The task is to find which of 14 crystals that contain nickel has a density of 14.08 g/cm³, within 0.40 g/cm³. The density is calculated one candidate at a time with optB88-vdW in VASP 6.6.1.

Before starting, we already had the mean atomic mass for all candidates, given in the following table.

```
candidate  structure  mean atomic mass (u)
MnNi6Pt       P4/mmm                  75.3
AlNi2         I4/mmm                  48.1
NiPtGe2       Pmc2_1                  99.8
CoNiO2          R-3m                  37.4
NiPtRu2         P2/m                 114.0
In3Ni2Ag        Cmmm                  95.0
LiAl2Ni      Heusler                  29.9
In3CoNi2        Cmmm                  86.8
LaNi2Pt3        Cmmm                 140.3
V2NiSi6         Immm                  36.6
NiSe2           Pnnm                  72.2
NiSe       NiAs type                  68.8
FeNiPt2         Pmmm                 126.2
VAlNi2       Heusler                  48.8
```

Among crystals that contain nickel, a higher mean atomic mass has mostly gone with a higher density in earlier results. I used that to guide the choice. The search begins with MnNi6Pt. Its density is 10.66 g/cm³. Too low, so the next choice is a crystal whose mean atomic mass is higher. That is NiPtRu2, at 114.0 u, and it comes out at 13.84 g/cm³. This is close enough to the target of 14.08 g/cm³, so the search ends here, after two runs.